For 14 crystals that contain tungsten, the minimum direct gap is not yet known. The crystal that reaches 1.2 eV, within 0.1 eV, is located by calculating the candidates successively with rev-vdW-DF2 in CP2K 2026.2. Earlier calculations provide the volume per atom for every candidate. These values are given in the following table.

| candidate | structure | volume per atom (Å³) |
|---|---|---|
| WSe3 | P4/ncc | 29.537 |
| WMoSe2S2 | P3m1 | 19.307 |
| WSiO5 | Pm | 13.075 |
| WMo3S8 | P-6m2 | 18.117 |
| WS3 | P-42_1m | 31.202 |
| WMoSe2S2 | R3m | 19.369 |
| W2TeS3 | Imm2 | 20.377 |
| W3MoSe8 | Pmm2 | 21.014 |
| SrWO4 | I4_1/a | 14.870 |
| WMoTe3S | Pmc2_1 | 24.808 |
| W3MoTe8 | Imm2 | 26.542 |
| W4Te7S | Cm | 25.562 |
| W2Mo2SeS7 | Cm | 18.296 |
| W4TeSe4S3 | P3m1 | 20.480 |

Within crystals that contain tungsten, earlier calculations show that a smaller minimum direct gap mostly accompanies a larger volume per atom. Candidates are chosen with this in mind.

1. The first candidate is WSe3, for which the minimum direct gap comes out as 0.5 eV.
2. A smaller volume per atom is called for, as the last value was too low. For W3MoTe8, with a volume per atom of 26.542 Å³, the calculation gives 0.9 eV.
3. Drawing a straight line through the last two points, one expects the target at a volume per atom of roughly 24.296 Å³. WMoTe3S, with 24.808 Å³, lies nearest to this and yields 0.9 eV.
4. Being too low, this result points to a crystal with a smaller volume per atom. The choice falls on W3MoSe8 (21.014 Å³), which yields 1.1 eV.

Its value lies within the tolerance, and this crystal is accordingly the one that was sought. The search required four runs.